We want a maximum zone-centre vibration frequency of 510 cm⁻¹ for Si (I4/mmm), within 9 cm⁻¹. The setting to change is the share of Si replaced by Ge. All runs are PET-MAD-S 1.6 calculations in UPET 0.3.1. The choice is limited to 0, 25, 62.5, 87.5 and 100 %. A run at a setting in between is not possible.

We start at 87.5 %. The result is 390 cm⁻¹. We are below the target. To find the direction, we also run at 62.5 %. This gives 419 cm⁻¹. The last step went the right way, but not far enough. So we go on to 25 %. It gives 505 cm⁻¹. The result lies within the tolerance of the target value. We stop.